In this example we search for a value of the uniaxial strain along z. At that value, the minimum direct gap of ZnSiP2 (chalcopyrite) should be 1.57 eV, give or take 0.01 eV. We use PBE in the unnamed code for every run. Only the following settings can be chosen for a run: 0, +1.5, +2.25 and +3 %.

First we try 0 %. We obtain 1.36 eV. A result that is too low at the outermost setting leaves only one direction open. The subsequent run therefore used +2.25 %, for which the value was 1.56 eV. We have hit the target within the tolerance. The search is over.